Finding the biaxial strain in the (110) plane that gives NiSb3 (Im-3) a target mean nearest-neighbour distance

At which biaxial strain in the (110) plane does the mean nearest-neighbour distance of NiSb3 (Im-3) come to 2.567 Å, within 0.001 Å? Calculations with PBE in the unnamed code answer the question. Runs exist only at the following settings: -1.5, -1, -0.5 and 0 %.

Starting at 0 %, the calculation gives 2.590 Å. The value so far is too high. Since stretching a crystal usually moves its atoms apart, the search moves to -1 %, which gives 2.575 Å. Drawing a straight line through the last two results, we expect the target at about -1.53 %. The run at -1.5 %, the nearest option, yields 2.567 Å. The result is close enough to the target, and no further run is needed.

Here, in chronological order, are all the runs covered above.

| strain (%) | mean nearest-neighbour distance (Å) |
|---|---|
| 0 | 2.590 |
| -1 | 2.575 |
| -1.5 | 2.567 |